At which biaxial strain in the (001) plane does the mean nearest-neighbour distance of MnZnCdS3 (Imm2) reach 2.3789 Å, within 0.0008 Å? You answer this with PBEsol calculations in SIESTA 5.4.2. Only the settings -1.5, -0.75, 0, +0.75 and +1.5 % are available for runs.

A first calculation at +1.5 % gives 2.3831 Å. The current value is too high. From physics we know that stretching a crystal usually moves its atoms apart, so 0 % is the sensible next choice. It yields 2.3756 Å. A straight line through the last two runs reaches the target at about +0.66 %. The nearest available setting is +0.75 %, which gives 2.3792 Å. The run at +0.75 % gives 2.3792 Å, close enough to 2.3789 Å. You stop here after three runs.